Picking one of the films that contain gold by its work function

The search covers 10 films that contain gold, looking for a work function of 6.67 eV within 0.09 eV. I calculated the work function for one candidate at a time, with PBEsol in VASP.

Previous calculations provide the mean nearest-neighbour distance of all candidates, as follows:

```
candidate,crystal structure,film,mean nearest-neighbour distance (Å)
Zr2Au(101),I4/mmm,6.3 Å,2.9451
MnAu2(001),I4/mmm,17.2 Å,2.7388
AgAu6(001),C2/m,6.4 Å,2.7448
Al3Au4Sn(001),–,"12 Å, Sn at the surface",2.5980
Ni3Au2(0001),–,"10 Å, Au at the surface",2.4426
Cu2Au(001),–,"11 Å, Au at the surface",2.5239
InAg2Au(11-20),P3m1,9.0 Å,2.7759
Cu2AuO6(001),–,"7 Å, Cu at the surface",1.9672
AuO2(001),I4_1/amd,4.7 Å,2.1117
Ti2CuAu(110),P4mm,6.8 Å,2.5960
```

Among films that contain gold, a larger mean nearest-neighbour distance has mostly gone with a smaller work function in earlier results. I used that to guide the choice.

For the first run I took InAg2Au(11-20), and the result is 4.33 eV. This is less than the target, which points toward a smaller mean nearest-neighbour distance. AuO2(001), with 2.1117 Å, gives 6.69 eV. That is close enough to 6.67 eV, so the search stops with this crystal.